This memo records a search for the strain along [100] under uniaxial stress at which Ga3B3AsN5 (Cm) reaches a minimum direct gap of 0.470 eV, give or take 0.007 eV. All runs use PBEsol in VASP. The settings open to me are 0, +0.8, +1.6 and +2.4 %. Nothing in between can be run.

Starting point: 0 %, with a result of 0.565 eV. The first run was at the end of the setting range, and its value was too high. With only one direction left, I moved to +1.6 %, which gave 0.467 eV. This is close enough to the target of 0.470 eV, and the search ends after two runs. For exactly 0.470 eV, interpolation between the runs gives roughly +1.551 %.